**Band gap among crystals that contain indium**

This search looks for a crystal among 12 crystals that contain indium whose band gap comes to 1.658 eV, to within 0.100 eV. Each is calculated in turn with r2SCAN in VASP 6.6.1. Geometry came from a prior PBE relaxation.

Mean atomic mass, already available, per candidate:

```
candidate	mean atomic mass (u)
Al2Ga3In3N8 (P3m1)	45.0
AlGa4In3O12 (R3)	42.1
AlGa3In4PN7 (Pm)	51.5
Al2InBN4 (Pm)	29.5
Sc2GaInN4 (Fmmm)	41.3
In2AgAuI2N2 (C2)	102.0
RbIn2MoF6 (Fm-3m)	52.5
In6SbAsP4 (Cm)	84.1
LuInAu2 (Heusler)	170.9
Al2InP3 (P3m1)	43.6
Al2In4P3N3 (Cm)	54.0
InCoCu (P3m1)	79.1
```

Guide for the selection: in earlier results for crystals that contain indium, mean atomic masses and band gaps mostly move in opposite directions. Starting point In2AgAuI2N2, result 0.156 eV. This lies below the target. A crystal with a lower mean atomic mass is tried next: Al2Ga3In3N8, at 45.0 u. The result is 0.774 eV. The result is below target, so Al2InBN4, with a lower mean atomic mass of 29.5 u, is next. It gives 2.638 eV. Linear estimate: mean atomic mass near 37.6 u. Sc2GaInN4, at 41.3 u, is nearest among those left and gives 1.870 eV. From a linear estimate, the target lies at a mean atomic mass of about 44.6 u. Al2InP3 has 43.6 u and yields 1.627 eV. Target met. This crystal ends the search after five runs.